Finding the biaxial strain in the (11-20) plane at which CaMg2BiP (P3m1) reaches a chosen minimum direct gap

The aim here is to find the biaxial strain in the (11-20) plane at which the minimum direct gap of CaMg2BiP (P3m1) reaches 0.541 eV, within 0.020 eV. This is done with calculations using PBE in GPAW 26.7.0. A separate method, PBEsol, was used to relax the crystal structures before these calculations were made. Calculations can only be carried out at the following settings: 0, +1.2, +2.4 and +3.6 %.

The first run, at 0 %, gives 0.691 eV.

Since the first result was too high and it came from the setting at the very end of the range, the search had to move in the only direction left. This led to +1.2 %, which gave 0.553 eV.

Since this lies within the tolerance, no further runs are needed.